Finding the strain along [001] under uniaxial stress at which Sr3V2O7 (I4/mmm) reaches the wanted uniaxial stress

The question was what strain along [001] under uniaxial stress brings the uniaxial stress of Sr3V2O7 (I4/mmm) to 2.11 GPa, give or take 0.50 GPa. I searched for the answer with PBEsol in VASP. Of all the settings, only -2, -1, +1 and +2 % are open to me for runs.

My first run, at -1 %, gave -2.41 GPa.

The value so far was too low. Since more stretching needs more tensile stress, I knew which side to go to, and the next run at +1 % gave 2.21 GPa.

Close enough to the target, so I stopped here.

Interpolating between the runs, exactly 2.11 GPa would be reached at about +0.96 %.